Which of these 10 films with (11-20) faces has a surface energy of 0.49 J/m², within 0.05 J/m²? We calculate the surface energy one candidate at a time with PET-OMat-S in UPET 0.3.1. Earlier calculations give the mean nearest-neighbour distance of each candidate. The table below lists them.

```
candidate          crystal structure   film  mean nearest-neighbour distance (Å)
ZnBe6Ni(11-20)                  R-3m  9.2 Å                                2.205
ScAl2InN4(11-20)                P3m1  8.3 Å                                1.919
InHg(11-20)                     R-3m  5.6 Å                                3.105
GaAlN2(11-20)                    R3m  4.7 Å                                1.849
MgCdTe2(11-20)                  P3m1  6.9 Å                                2.783
MnCdS2(11-20)                    R3m  6.1 Å                                2.398
AlGa2In2P5(11-20)                R3m  4.0 Å                                2.360
MgZnO2(11-20)                    R3m  8.1 Å                                1.938
InAgAu3(11-20)                  P3m1  9.2 Å                                2.789
Li2CdSiGe2(11-20)                R3m  4.3 Å                                2.533
```

Earlier results for films with (11-20) faces show that those with a larger mean nearest-neighbour distance mostly have a lower surface energy. We use this to choose the next candidate. For Li2CdSiGe2(11-20), the first candidate, the surface energy is 0.39 J/m². Too low, which points to a smaller mean nearest-neighbour distance. MnCdS2(11-20), at 2.398 Å, gives 0.43 J/m². Fit a straight line to the last two results and the target falls at a mean nearest-neighbour distance of roughly 2.196 Å. We take ZnBe6Ni(11-20), with 2.205 Å, and get 1.50 J/m². A linear estimate through the last two points suggests a mean nearest-neighbour distance near 2.387 Å. AlGa2In2P5(11-20), with 2.360 Å, is the nearest candidate left, and it gives 0.52 J/m². This is the crystal we were after, found after four runs.